### Using biaxial strain in the (0001) plane to steer ReMoSe2S2 (P-6m2) toward a chosen density of states near the Fermi level

The aim is to find the biaxial strain in the (0001) plane at which ReMoSe2S2 (P-6m2) has a density of states near the Fermi level of 0.365 states/eV per atom, to within 0.008 states/eV per atom. The runs use PBE+D3(BJ) in GPAW 26.7.0. The settings available for the runs are -1.6, -0.8, 0, +0.8 and +1.6 %, and no others.

First setting: 0 %. Result: 0.383 states/eV per atom. That is too high. One run does not show which way to go, so a second run follows at -0.8 %. It gives 0.342 states/eV per atom. The search stops here. The results for -0.8 % and 0 %, adjacent settings, enclose the target of 0.365 states/eV per atom, but neither is close enough. We record 0 %, with 0.383 states/eV per atom, as the closest, and estimate by linear interpolation that the target would be reached at about -0.35 %.